This section determines, by calculation with LDA in CP2K, the pressure that gives SiO2 (rutile) a mean nearest-neighbour distance of 1.748 Å to within 0.001 Å. At settings other than 0, 2, 4 and 8 GPa, no runs could be done.

The search begins at 2 GPa, where the result is 1.751 Å. The current result is too high, and pressure usually brings the atoms closer together. This fixes the side on which the next setting is chosen. At 8 GPa the calculation gives 1.744 Å. A straight line through the last two runs reaches the target at about 4.6 GPa. The nearest available setting is 4 GPa, which gives 1.748 Å. With this value the tolerance is met, and the search is complete.